The question addressed here is which of 14 crystals that contain germanium reaches a volume per atom of 10.10 Å³, allowing a deviation of 0.60 Å³. Candidates were calculated singly with SevenNet-l3i5 in SevenNet.

The known mean atomic masses of the candidates are as follows.

```
candidate            mean atomic mass (u)
NbGaGeC (R3m)                          62
WMo2Si2Ge4 (C2/m)                      80
Si5GeN8 (I-4)                          23
GePbO2 (Cmc2_1)                        78
Sc2Ge2Te4S (Cm)                        86
SiGe7 (Amm2)                           67
Si3Ge2SnN8 (C2)                        33
Ni3Ge (Cu3Au type)                     62
ZrGe2S2O4 (P1)                         41
Ca2AgGe (P4/mmm)                       65
Ge5Pb3 (C222)                         123
SrAlGaGe2O8 (P3)                       35
MnRuGe (P6_3/mmc)                      76
Mg2Zn2SiGeO8 (Imm2)                    29
```

Within crystals that contain germanium, the mean atomic mass and the volume per atom have mostly risen together in earlier results, those with a higher mean atomic mass having a larger volume per atom. The next candidate is chosen accordingly.

A first calculation on Si3Ge2SnN8 yields 11.32 Å³. The value lies above the target. Mg2Zn2SiGeO8, whose mean atomic mass is lower at 29 u, is therefore calculated next and gives 10.25 Å³. This crystal meets the target within the tolerance and is the one sought.